We are looking for a crystal among 14 crystals that contain caesium whose volume per atom is 35.6 Å³, to within 0.7 Å³. Each candidate is calculated with PBE in VASP 6.6.1, one after the other. The following table lists the mean atomic mass of each candidate, known before the search.

```
candidate     structure  mean atomic mass (u)
Cs2LiSbI4Br2         Pm                   106
Cs4VBiCl12         R-3m                    68
CsAuBr3          I4/mmm                   114
Cs2Mg2BiSb         P4mm                   108
Cs2PtI3Cl3          R3m                   105
CsDyMnSe3          Cmcm                    98
CsTe2O6           Fd-3m                    54
Cs5Sr2Bi3        I4/mmm                   147
CsSnBr2Cl        P4/mmm                    89
CsCu3S2           P-3m1                    65
Cs3NbAl2Si3       P-62m                    70
Cs8BaPbBr12         R-3                   108
Cs2HgO2          I4/mmm                   100
Cs2TeBr6          Fm-3m                    97
```

We let earlier results guide the search. For crystals that contain caesium, those with a higher mean atomic mass have mostly shown a larger volume per atom.

For the first candidate, Cs5Sr2Bi3, the result is 53.0 Å³. The target lies lower, so we went to a crystal with a lower mean atomic mass: Cs2TeBr6, at 97 u, which gives 40.3 Å³. A linear estimate from the two most recent results gives a mean atomic mass of about 78 u. The nearest remaining crystal is Cs3NbAl2Si3, with 70 u, and it gives 34.3 Å³. That is too low, so the next candidate should have a higher mean atomic mass. We chose CsSnBr2Cl, whose mean atomic mass is 89 u, and it gives 39.3 Å³. After four runs, we stop here without a suitable crystal. To meet the target of 35.6 Å³, the mean atomic mass should lie between 70 u and 89 u, as both our results and the search rule indicate. No remaining candidate has mean atomic mass in that interval. The closest we came was Cs3NbAl2Si3, with 34.3 Å³.